To determine the pressure at which CaSi2 (R-3m) attains a density of 2.390 g/cm³, within 0.007 g/cm³, a series of PBE calculations was carried out in GPAW. Calculations are available only at 0, 1, 2 and 4 GPa, so the search is confined to these settings.

The value obtained at 0 GPa, the starting point, is 2.357 g/cm³.

Because pressure raises the density, a result that is too low points to the side of the range where 2 GPa lies, and the run at that setting gave 2.430 g/cm³.

The straight line connecting the two latest results crosses the target at about 0.9 GPa, and the nearest available choice, 1 GPa, gives 2.394 g/cm³.

That result falls within the tolerance, which brought the search to an end.